# Biaxial strain in the (10-10) plane and the minimum optical phonon frequency of MoP (WC type)

At which biaxial strain in the (10-10) plane does the minimum optical phonon frequency of MoP (WC type) come to 303.76 cm⁻¹, within 2.00 cm⁻¹? The question is addressed by calculations with SevenNet-l3i5, carried out in SevenNet 0.13.0. Runs can be carried out at -2, -1, 0, +1 and +2 %, and at no other settings.

Starting at 0 %, the calculation returns 331.92 cm⁻¹. Because the value exceeds the target and one run gives no direction, the next calculation is made at +1 %, with the result 318.16 cm⁻¹.

A straight line through the last two runs reaches the target at about +2.0 %. The nearest available setting is +2 %, which gives 302.49 cm⁻¹. The result is close enough to the target value of 303.76 cm⁻¹, so the search ends after three runs.

Listed in the table that follows are all of the runs discussed above, from first to last.

```json
[
  {"strain (%)": 0, "min. optical phonon at Γ (cm⁻¹)": 331.92},
  {"strain (%)": 1, "min. optical phonon at Γ (cm⁻¹)": 318.16},
  {"strain (%)": 2, "min. optical phonon at Γ (cm⁻¹)": 302.49}
]
```